The question was which of 13 crystals that contain germanium has an effective electron mass of 0.58 mₑ, within 0.01 mₑ. I calculated the effective electron mass one candidate at a time with PBE+D3(BJ) in GPAW. These calculations start from structures that had already been relaxed with PBE. Here is the band gap for each candidate, taken from earlier calculations:

```
candidate,structure,band gap (eV)
MgZnGe2O6,C2/c,2.4
SiGePbN4,Pm,0.5
GeO2,P3_121,3.3
PbGeO3,R32,1.0
SiGeO4,C2,4.2
SiGe3N4O2,P1,3.1
Si3GeO8,C2/m,3.6
CdSiGeSnO7,P1,2.1
Be2SiGeAs4,I-4,0.6
Si2GeSnO8,Pm,1.8
SiGeN2O,Cc,3.6
CdGe2SnO7,C2,1.7
Si2GeO6,C2,4.6
```

The guide here was a trend from earlier results for crystals that contain germanium, in which a larger band gap mostly comes with a larger effective electron mass.

First up was SiGe3N4O2, with a result of 0.39 mₑ.

Since the result was too low, I moved to a crystal with a larger band gap, SiGeO4 (4.2 eV), and got 0.59 mₑ.

That puts it within the tolerance, so I stopped the search with this crystal.